The aim is to find the biaxial strain in the (0001) plane at which ZnBeTeSe (P3m1) has a mean nearest-neighbour distance of 2.335 Å, to within 0.001 Å. Each run uses PBE+D3(BJ) in GPAW. Only the settings -1.5, -0.75, 0, +0.75 and +1.5 % can be computed.

The search begins at 0 %, which gives 2.328 Å. The value so far is too low. Since stretching a crystal usually moves its atoms apart, the next setting is +0.75 %. It gives 2.335 Å. The search ends here, after two runs. The result is within the tolerance.